This section searches 10 crystals that contain lithium for a density of 7.447 g/cm³, with a tolerance of 0.200 g/cm³. We compute the density of one candidate after another with PET-OMat-S in UPET.

Before any calculation, we have the mean atomic mass of every candidate, as follows.

| candidate | structure | mean atomic mass (u) |
|---|---|---|
| Li2FeO4 | Cmcm | 19.10 |
| KLiS | P4/nmm | 26.03 |
| Li2GaPTe | P4/mmm | 48.44 |
| LiTaGeO5 | C2/c | 42.56 |
| LiSbSe2 | I4_1/amd | 71.66 |
| Li4ZrTi3 | I4mm | 32.82 |
| LiBi | P4/mmm | 107.96 |
| LiAl2CuPd4 | R-3m | 68.77 |
| Li6HS2Cl | C2 | 14.22 |
| Li2AgP | P6_3/mmc | 38.18 |

Earlier calculations on crystals that contain lithium reveal a trend: the crystals with a higher mean atomic mass mostly show a higher density as well. The search follows this trend.

1. We begin with Li2AgP, which gives 4.053 g/cm³.
2. Too low a value calls for a higher mean atomic mass. With 71.66 u, LiSbSe2 fits, and its calculation yields 5.097 g/cm³.
3. The value lies below the target. We therefore choose LiBi, with a higher mean atomic mass of 107.96 u, and obtain 7.399 g/cm³.

This crystal matches the target 7.447 g/cm³ and ends the search after three runs.